## Matching a wanted electron affinity within a set of films with (11-20) faces

Here we search 11 films with (11-20) faces for an electron affinity of 3.481 eV, allowing 0.100 eV. The calculations use HSE06@PBE in GPAW 26.7.0 and treat one candidate at a time. The crystal structures were not relaxed with the same method. That step had already been done with PBEsol. Earlier calculations provide the band gap of every candidate, which we collect here.

```json
[
  {"candidate": "CaPbS2(11-20)", "crystal structure": "R-3m", "film": "8.1 Å", "band gap (eV)": 2.551},
  {"candidate": "LaAgF4(11-20)", "crystal structure": "R-3m", "film": "4.1 Å", "band gap (eV)": 5.462},
  {"candidate": "CaSb2O6(11-20)", "crystal structure": "P-31m", "film": "7.9 Å", "band gap (eV)": 3.433},
  {"candidate": "AlGaAsP(11-20)", "crystal structure": "–", "film": "8 Å, As at the surface", "band gap (eV)": 1.734},
  {"candidate": "GaAlP2(11-20)", "crystal structure": "R3m", "film": "5.8 Å", "band gap (eV)": 1.111},
  {"candidate": "Na3YCl6(11-20)", "crystal structure": "R-3", "film": "3.5 Å", "band gap (eV)": 5.761},
  {"candidate": "Ge2SnTe2Se(11-20)", "crystal structure": "P3m1", "film": "4.2 Å", "band gap (eV)": 0.926},
  {"candidate": "SrCdF4(11-20)", "crystal structure": "R-3m", "film": "4.0 Å", "band gap (eV)": 6.513},
  {"candidate": "SnPbTeSe(11-20)", "crystal structure": "R3m", "film": "8.8 Å", "band gap (eV)": 1.171},
  {"candidate": "GaP(11-20)", "crystal structure": "wurtzite", "film": "15.3 Å", "band gap (eV)": 2.078},
  {"candidate": "SrCaF4(11-20)", "crystal structure": "R-3m", "film": "4.0 Å", "band gap (eV)": 7.908}
]
```

Among films with (11-20) faces, a larger band gap has mostly gone together with a smaller electron affinity in earlier results. This helps us decide which candidate to try next.

For SrCdF4(11-20), the first crystal we calculate, the electron affinity is 2.309 eV.

This is too low, so we turn to a crystal with a smaller band gap: CaSb2O6(11-20), whose band gap is 3.433 eV. It gives 5.087 eV.

From a linear estimate based on the last two runs, the target should lie at a band gap near 5.214 eV. The closest candidate left is LaAgF4(11-20), with 5.462 eV. Its result is 2.597 eV.

At this point the search has found no crystal that fits. The wanted band gap should lie between 3.433 eV and 5.462 eV, as the results and the guiding rule indicate, and no candidate left to try lies in that range. Across three runs, the closest value was 2.597 eV, for LaAgF4(11-20).